# Which of the crystals of space group Cmmm that contain oxygen has the wanted maximum zone-centre phonon frequency without LO shift

The task: among 13 crystals of space group Cmmm that contain oxygen, find a crystal with a maximum zone-centre phonon frequency without LO shift of 931.10 cm⁻¹, within 10.00 cm⁻¹. LAMMPS 22 Jul 2025 with rigid-ion Morse calculates one candidate after another.

For each candidate, the bulk modulus is already known from earlier calculations:

<table>
<tr><th>candidate</th><th>bulk modulus (GPa)</th></tr>
<tr><td>MgZnO2</td><td>121.3</td></tr>
<tr><td>TiGeO4</td><td>252.7</td></tr>
<tr><td>Ba2SrZr3O9</td><td>180.7</td></tr>
<tr><td>Zr2TiSiO8</td><td>266.0</td></tr>
<tr><td>SrCaZr2O6</td><td>169.8</td></tr>
<tr><td>Mg3ZnO4</td><td>173.3</td></tr>
<tr><td>SiGeO4</td><td>294.7</td></tr>
<tr><td>Zr2Sn3O10</td><td>230.8</td></tr>
<tr><td>SiGe2SnO8</td><td>265.0</td></tr>
<tr><td>Sr3ZrTi2O9</td><td>171.4</td></tr>
<tr><td>Ba2SrSn3O9</td><td>154.2</td></tr>
<tr><td>BaSr2Zr3O9</td><td>181.0</td></tr>
<tr><td>Ba2SrTi3O9</td><td>164.5</td></tr>
</table>

Earlier results for crystals of space group Cmmm that contain oxygen show that those with a higher bulk modulus mostly have a higher maximum zone-centre phonon frequency without LO shift, and this guides the choice of the next candidate.

We begin with Ba2SrZr3O9 and obtain 892.37 cm⁻¹. The value falls short, so the search moves to a higher bulk modulus. BaSr2Zr3O9, at 181.0 GPa, returns 911.96 cm⁻¹. Since the value is too low, we choose Zr2Sn3O10, with a higher bulk modulus of 230.8 GPa. The calculation gives 894.46 cm⁻¹. The value for Zr2Sn3O10 moves the wrong way. Clearly the bulk modulus is not all that counts. Since the value is too low, we choose SiGe2SnO8, with a higher bulk modulus of 265.0 GPa. The calculation gives 968.83 cm⁻¹. From a straight line through the last two results, the target corresponds to a bulk modulus of about 247.6 GPa. Of the crystals left, TiGeO4 (252.7 GPa) fits best and returns 928.58 cm⁻¹. This value meets the target of 931.10 cm⁻¹, so the search has found its crystal.